### Matching a desired elastic constant C33 within crystals of three elements

This search goes through 10 crystals of three elements to find an elastic constant C33 of 348.37 GPa within 10.00 GPa. The calculations use SevenNet-l3i5+D3(BJ) in SevenNet 0.13.0, one candidate at a time. The table below gives the mean nearest-neighbour distance of each candidate. All values come from earlier calculations.

```
candidate	structure	mean nearest-neighbour distance (Å)
NaNbO3	R3c	2.01
MgCdTe2	I-42d	2.78
MgZn5O6	R3	1.98
Ba2Hf7S16	R-3	2.57
YAgF4	R-3m	2.29
LuAl3O6	R-3	1.91
Ga4Se3S	P3m1	2.44
YInO3	R32	2.19
HfSi5C6	P3m1	1.90
ScInO3	R-3	2.08
```

We rely on a trend found in earlier results for crystals of three elements. A larger mean nearest-neighbour distance there mostly comes with a lower elastic constant C33. This trend informs which candidate to try. For YInO3, the first candidate, the elastic constant C33 is 174.89 GPa. The value lies below the target. The next choice is HfSi5C6, with a smaller mean nearest-neighbour distance of 1.90 Å. It gives 428.59 GPa. A linear estimate gives a mean nearest-neighbour distance of about 1.99 Å. Among the remaining candidates, MgZn5O6 comes closest at 1.98 Å. It gives 186.15 GPa. A straight line through the last two results puts the target at a mean nearest-neighbour distance of about 1.93 Å. Of the remaining candidates, LuAl3O6 comes nearest, with 1.91 Å. It gives 345.54 GPa. The result agrees with the target of 348.37 GPa within the tolerance. This crystal is the one looked for.